# Selecting from crystals of two elements by Young's modulus

Goal: among 11 crystals of two elements, a crystal with a Young's modulus of 157.2 GPa (within 4.0 GPa). Each candidate was run singly with rev-vdW-DF2 in VASP. The table below records the volume per atom of the candidates, taken from earlier calculations.

```
candidate  structure  volume per atom (Å³)
RuSe2       P6_3/mmc                  20.2
HC             P-3m1                   6.4
MnBr2           R-3m                  26.5
MoS2        P6_3/mmc                  17.8
CdO        rock salt                  13.3
WTe2        P6_3/mmc                  25.5
PbO           Pmn2_1                  19.1
GeS        rock salt                  19.8
MgSe2           Pa-3                  22.5
HgCl2           R-3m                  25.9
Sb2Te3          R-3m                  32.7
```

Guide for the choice: in earlier results for crystals of two elements, those with a larger volume per atom mostly had a lower Young's modulus.

First candidate: MgSe2. Its Young's modulus came out as 78.2 GPa. To bring the value up toward the target, a smaller volume per atom was tried: CdO, at 13.3 Å³, which gave 129.6 GPa. Fitting a straight line to the last two results pointed to a volume per atom of about 8.4 Å³. Next was HC, with 6.4 Å³, the nearest available. Result: 157.0 GPa. Its result lay within the tolerance, so this was the crystal looked for. The search ended after three runs.